The task is to find the share of Ga replaced by Al at which Ga3In3As4P2 (C222) has a formation energy of -0.329 eV/atom, to within 0.006 eV/atom. Calculations with MACE-MPA-0, run in MACE, are used for this. For this question, the available settings are 0, 33.3, 66.7 and 100 % only.

A first calculation at 100 % gives -0.369 eV/atom. An extreme setting was used first, and the value it produced is below the target. Because no setting lies further out, the search proceeds inward to 33.3 %, which gives -0.310 eV/atom. A straight line through the last two runs reaches the target at about 55 %. The nearest available setting is 66.7 %, which gives -0.339 eV/atom. The target of -0.329 eV/atom falls between the results of two adjacent settings, 33.3 % and 66.7 %. Both miss the tolerance. The nearer result belongs to 66.7 % and is -0.339 eV/atom. On a straight line between the two results, the target is reached at about 55 %.